The target is an in-plane stress of 5.60 GPa for HfO2 (Pnma), with a tolerance of 1.00 GPa. Runs with PBEsol in the unnamed plane-wave code are made at different values of the biaxial strain in the (001) plane until it is met. The accessible settings are limited to -2.4, -1.2, +1.2 and +2.4 %.

A first run at +2.4 % gives 9.29 GPa. So far the value is too high. The relevant fact is that more stretching needs more tensile stress. Accordingly, -1.2 % is tried next. Its result is -5.65 GPa. A straight line through the last two runs reaches the target at about +1.5 %. The nearest available setting is +1.2 %, which gives 4.99 GPa. This lies within the tolerance of the target, and the search ends.